### Choice of thickness of a hydrogen-capped film with (001) faces for a target ionisation energy of Ge (diamond)

Runs with LDA in VASP determine at which thickness of a hydrogen-capped film with (001) faces the ionisation energy of Ge (diamond) comes to 4.933 eV, within 0.040 eV. Structural relaxation preceded these calculations and was done with PBE. Runs can be made at 4.3, 7.2, 10.1 and 13 Å and at no other settings.

Starting at 4.3 Å, the result is 5.600 eV.

With the value of the first run too high at the extreme setting, the search can proceed in one direction only. It continues with 7.2 Å, giving 5.149 eV.

The step was too small. Going further, to 10.1 Å, gives 4.922 eV.

The result meets the target of 4.933 eV within tolerance, so the search stops here, after three runs.